# Tuning the density of MgSnS2 (P4mm) by pressure

The aim of this series is to determine at which pressure the density of MgSnS2 (P4mm) reaches 3.783 g/cm³, within 0.020 g/cm³. Calculations with rev-vdW-DF2 in VASP are used to answer this. The available settings are limited to 0, 1, 2 and 4 GPa, and calculations at intermediate values are not possible.

The initial run was made at 1 GPa and produced 3.671 g/cm³.
The value obtained so far is too low. Since pressure raises the density, the next run was made at 2 GPa, which gives 3.794 g/cm³.
The tolerance is met, and the search is accordingly closed.